### Selecting crystals that contain indium by effective hole mass

Among 13 crystals that contain indium, the target is an effective hole mass of 2.28 mₑ to within 0.08 mₑ. Calculations use PBEsol+D3 in GPAW and treat one candidate at a time.

The candidates and their band gaps, as obtained in earlier calculations, are as follows.

```
candidate	band gap (eV)
GaInS2 (R3m)	0.915
GaIn3H12 (R-3m)	0.312
AlIn2Sb2P (I-4m2)	0.329
AlInAs2 (P-4m2)	0.765
GaIn2P3 (Imm2)	0.902
Al3InO6 (R3)	3.733
Ga3InSe4 (P3m1)	0.516
In4Se3S (P3m1)	0.467
GaInSe2 (P-3m1)	0.417
InSe (C2/m)	0.576
GaInS2 (P-3m1)	1.000
In2SeS (R3m)	0.489
AlInO3 (R3c)	2.513
```

Earlier results show a trend for crystals that contain indium. Those whose band gap is larger mostly have a larger effective hole mass, and this guides the selection.

First, GaIn2P3 is calculated. Its effective hole mass is 0.16 mₑ. Since the value is below the target, the next candidate has a larger band gap: Al3InO6 at 3.733 eV, giving 2.24 mₑ. This is the crystal the search was looking for.